For BN (wurtzite), the question is which biaxial strain in the (0001) plane brings the density to 3.42 g/cm³, within 0.01 g/cm³. Runs with PBE in Quantum ESPRESSO settle it. Only a discrete set of settings can be examined here, namely 0, +0.5, +1 and +1.5 %.

The search starts at 0 %, where the calculation gives 3.46 g/cm³. The value so far is too high. Since stretching a crystal usually lowers its density, the next setting lies on the side that corrects this, and it is +1 %. It gives 3.40 g/cm³. The last two runs, joined by a straight line, point to roughly +0.67 %. At +0.5 %, the nearest available setting, the result is 3.43 g/cm³. That is within the tolerance, and the search stops here.